# Search for the pressure that sets the minimum optical phonon frequency of Al2O3 (R-3c)

At what pressure does the minimum optical phonon frequency of Al2O3 (R-3c) reach 303.4 cm⁻¹, within 0.6 cm⁻¹? Calculations with PBEsol in VASP are used to answer this. Calculations are available only at 0, 1.5, 3, 4.5 and 6 GPa.

The first run, at 4.5 GPa, gives 309.8 cm⁻¹. The result is too high. With only one point the direction is unknown, so the next run is at 6 GPa, giving 312.6 cm⁻¹. A linear estimate from the last two runs places the target near 1.1 GPa. The closest setting that can be run is 1.5 GPa, and it gives 303.6 cm⁻¹. This run is within the tolerance, and the search concludes after three runs.